We wanted to find the biaxial strain in the (001) plane at which FeNiO2 (P4/mmm) had a density of 6.267 g/cm³, give or take 0.004 g/cm³. For that we ran PBE in GPAW. Only the settings -2.25, -1.5, -0.75 and 0 % are admissible for the calculations.

We started at 0 % and got 6.207 g/cm³. At this point the value was too low. We knew that stretching a crystal usually lowers its density, so we moved to -0.75 %, which gave 6.242 g/cm³.

From the last two runs, a linear estimate gave about -1.29 %. We could not run exactly there, so we took -1.5 % and got 6.267 g/cm³. That fell inside the tolerance, and we were done after three runs.